Calculations with PBEsol in Quantum ESPRESSO are used to determine the pressure at which the entropy at 298 K of SrF2 (fluorite) comes to 25.1 J/(K·mol of atoms), within a tolerance of 0.2 J/(K·mol of atoms). Runs can be made at 0, 3, 6 and 12 GPa, but not at values in between or beyond these.

We begin at 0 GPa, where the calculation yields 27.5 J/(K·mol of atoms). The first run already used a setting at one end of the available range, and its value came out too high. Only settings on one side of it are therefore left to try, so the search moves on to 6 GPa, which gives 25.0 J/(K·mol of atoms). That is within the tolerance around the target of 25.1 J/(K·mol of atoms), which brings the search to an end.